### Setting the density of WMoSe4 (P-6m2) through the biaxial strain in the (0001) plane

At what biaxial strain in the (0001) plane does WMoSe4 (P-6m2) reach a density of 8.200 g/cm³, to within 0.030 g/cm³? I run GFN1-xTB calculations in tblite 0.8.0 to answer that. The available runs cover -1.2, 0, +1.2 and +2.4 %, with nothing in between.

My first run is at 0 %. It gives 8.520 g/cm³. So far the value comes out too high. I choose +2.4 % next because stretching a crystal usually lowers its density, and it gives 8.180 g/cm³. That is within the tolerance, and the search stops here. By interpolation between the runs, the value would be exactly 8.200 g/cm³ at about +2.26 %.